Target: a mean nearest-neighbour distance of 2.679 Å for ZnAlSbTe (R3m), within 0.004 Å. To get there, the share of Zn replaced by Mg is changed and each run is calculated in GPAW with r2SCAN. Calculations are limited to 0, 33.3, 66.7 and 100 %.

Starting at 0 %, the calculation gives 2.635 Å. Too low on the first run, which already used an extreme setting. The remaining choices all lie on one side. Trying 66.7 %: 2.681 Å.

This meets the target of 2.679 Å. Search ends. An interpolated estimate for exactly 2.679 Å is about 63.8 %.